Finding a crystal with a chosen ionisation energy among films with (010) faces

The search covers 12 films with (010) faces. Its aim is an ionisation energy of 4.915 eV, within 0.090 eV. Each step is one calculation with HSE06@PBE in GPAW 26.7.0. The structures used here come from an earlier relaxation with r2SCAN. The band gap of every candidate is known from earlier calculations. It is listed below.

```
candidate,crystal structure,film,band gap (eV)
KClO3(010),P2_1/m,11.2 Å,6.90
ZnCdSe2(010),Pmc2_1,7.2 Å,2.44
Ge2SiN4(010),P2_1/m,4.5 Å,1.73
Si3Ge(010),Pmc2_1,"20.1 Å, H-capped",1.19
Ba3P4(010),Fdd2,18.3 Å,1.02
GeSnTe2(010),Cm,8.6 Å,1.09
Na3PN2O6(010),Imm2,10.5 Å,4.22
Ag2S(010),Cmcm,10.4 Å,2.51
Si2SnN4(010),P2_1/m,6.1 Å,1.82
Ga3InAs2P2(010),Cm,8.0 Å,1.79
Nb2O5(010),Pmmn,12.9 Å,3.32
TlAgTe(010),Pnma,9.7 Å,1.52
```

For films with (010) faces, the band gap and the ionisation energy tend to rise together. A larger band gap usually means a higher ionisation energy. The search uses this pattern.

The calculation for Ba3P4(010) comes first. Its ionisation energy is 3.157 eV. A result that is too low calls for a larger band gap. The candidate Nb2O5(010) has 3.32 eV. It yields 7.015 eV. If the last two results are joined by a straight line, the target corresponds to a band gap of roughly 2.07 eV. Among those not yet calculated, Si2SnN4(010) (1.82 eV) is nearest, and the result is 6.702 eV. This is above the target. The next candidate should have a smaller band gap. The choice is Si3Ge(010) (1.19 eV), which gives 4.657 eV. The value is too low. The search moves to a larger band gap. For TlAgTe(010), with 1.52 eV, the result is 4.943 eV. This crystal meets the target of 4.915 eV. The search ends here.